The question is at which biaxial strain in the (001) plane the volume per atom of BaHg2Si2Se7 (Pc) reaches 28.95 Å³, to within 0.06 Å³. Calculations with GPAW at the PBEsol level are used to answer it. Calculations are, however, available only at 0, +1, +2 and +3 %, so the answer must be drawn from these settings alone.

We begin at 0 %, which gives 28.81 Å³.

+1 % is the setting taken next. The reasoning is straightforward: the value is at present too low, and stretching a crystal usually gives it more volume. At +1 % the calculation gives 29.10 Å³.

The available settings do not permit the target to be met. The results for 0 % and +1 %, which are neighbours, lie on either side of 28.95 Å³, yet each misses it by more than the tolerance. 0 % gives the closest value, 28.81 Å³. A straight line between the two results crosses the target at around +0.5 %.